Among 11 crystals of four elements, one with a band gap of 1.720 eV within 0.200 eV is sought. Candidates are calculated one after the other with PBEsol using ABINIT. Previous calculations have established the formation energy of each candidate. The table below presents these values.

| candidate | formation energy (eV/atom) |
|---|---|
| Na2Li2SO (R-3m) | -1.1323 |
| Ag6AsPO8 (P23) | -0.8237 |
| AlCuAgPd (F-43m) | -0.3391 |
| CaZnC2O6 (R-3) | -1.9168 |
| VW2MoC4 (Pmm2) | -0.2216 |
| Rb2NaAlF6 (Fm-3m) | -3.1856 |
| HfSiSn2O8 (Cmmm) | -2.3533 |
| Mg2HfTiO6 (Fm-3m) | -2.6328 |
| TiNbRuMo (F-43m) | -0.3534 |
| MgPbSeS (Pmm2) | -0.7503 |
| HfSiSnC (P3m1) | 0.4991 |

As earlier results for crystals of four elements show, those with a higher formation energy mostly have a smaller band gap, and this relationship informs the order in which candidates are examined.

1. As the first candidate, HfSiSn2O8 is calculated, yielding a band gap of 2.153 eV.
2. Since the result exceeds the target, the next candidate is chosen with a higher formation energy. This is CaZnC2O6, with a formation energy of -1.9168 eV/atom, and its calculation yields 4.080 eV.
3. Against the expected tendency, CaZnC2O6 takes the value further from the target. Evidently, the formation energy does not determine the outcome on its own. To lower the result, a candidate with a higher formation energy is selected, namely MgPbSeS (-0.7503 eV/atom). It yields 0.539 eV.
4. Drawing a straight line through the two most recent results, the target corresponds to a formation energy of roughly -1.1394 eV/atom. Among the candidates left, Na2Li2SO, with -1.1323 eV/atom, lies closest, and its calculation gives 1.839 eV.

The deviation from the target lies within the tolerance. This crystal is accordingly the one sought, found after four runs.